Candidates are drawn from 12 crystals of space group Pm-3m, and for each in turn the transverse speed of sound is calculated with AM05 in SIESTA. The aim is a value of 2.01 km/s, within 0.10 km/s.

The following table gives, for each candidate, the mean nearest-neighbour distance as found in earlier calculations.

| candidate | mean nearest-neighbour distance (Å) |
|---|---|
| Rb3NaF4 | 2.745 |
| K4H3I | 3.214 |
| Ba3SnO | 2.942 |
| Ta3MoC4 | 2.206 |
| Ba3GeO | 2.897 |
| TiO | 2.021 |
| K4I3Cl | 3.498 |
| RbNa3F4 | 2.536 |
| K4ICl3 | 3.311 |
| NbO | 2.097 |
| Y3InN | 2.585 |
| K4HI3 | 3.487 |

Among crystals of space group Pm-3m, a larger mean nearest-neighbour distance has mostly gone with a lower transverse speed of sound in earlier results, and the choice is guided by this.

1. For Ta3MoC4, the first candidate, the transverse speed of sound comes out at 4.14 km/s.
2. The result exceeds the target. The next candidate is therefore K4H3I, whose mean nearest-neighbour distance is larger at 3.214 Å, and it yields 2.04 km/s.

That result is within the tolerance, and this crystal is therefore the one sought.